The question addressed here is at which biaxial strain in the (010) plane the volume per atom of Li2CuTeS3I (Cm) reaches 24.216 Å³, within 0.070 Å³, and calculations with GPAW 26.7.0 at the PBE level are used to answer it. Only the settings -1, 0, +1 and +2 % are accessible to the calculations, which restricts the comparison to these points.

The search begins at 0 %, where the result is 24.390 Å³.

The result so far was too high, and since stretching a crystal usually gives it more volume, the next run used -1 %, which gave 24.025 Å³.

The target of 24.216 Å³ falls between the results for -1 % and 0 %, two neighbouring settings, and since neither is within the tolerance, the search concluded without a match. The closest result is that of 0 %, at 24.390 Å³, while a straight line between the two points meets the target at about -0.5 %.